## A search of crystals of space group P3m1 by band gap

This section searches 9 crystals of space group P3m1 for one with a band gap of 0.4 eV. A deviation of 0.1 eV is allowed. Each candidate is calculated separately with LDA in Quantum ESPRESSO 7.5. The structures used here come from an earlier relaxation with PBEsol.

Each candidate has a known mean atomic mass. These values are given below.

| candidate | mean atomic mass (u) |
|---|---|
| Al3GaAs2P2 | 45.31 |
| Zn2BeCd3S6 | 55.78 |
| AgSbSe2 | 96.89 |
| FeCoPt | 103.29 |
| Co2NiSiGe | 55.45 |
| Al2GaSb3 | 81.49 |
| Si3GeO8 | 23.74 |
| In2NiAu | 121.33 |
| Zn6BeHgS8 | 53.65 |

We use a trend to guide the search. For crystals of space group P3m1, earlier results link a higher mean atomic mass to a smaller band gap in most cases. The search begins with Zn6BeHgS8. Its band gap is 1.1 eV. Since the value is too high, the search moves to a higher mean atomic mass. The next candidate is Al2GaSb3, with 81.49 u. It gives 0.4 eV. The target of 0.4 eV is met within the tolerance. The search over crystals took two runs.